## Tuning the lattice parameter c of SnBi2Se3 (Immm) by share of Se replaced by S

The target is a lattice parameter c of 11.9868 Å for SnBi2Se3 (Immm), with a tolerance of 0.0300 Å. The setting varied is share of Se replaced by S, and each point is calculated with PBE in CP2K 2026.2. Calculations are available only at 0, 33.3, 66.7 and 100 %.

At 33.3 %, the first calculation yields 11.8541 Å. This is too low, and one run does not show which way to go. A second run at 66.7 % gives 11.6750 Å. By a linear estimate, the target lies at about 9 %. The next run uses 0 %, the nearest available, and gives 11.9877 Å. The tolerance is met, and the search concludes.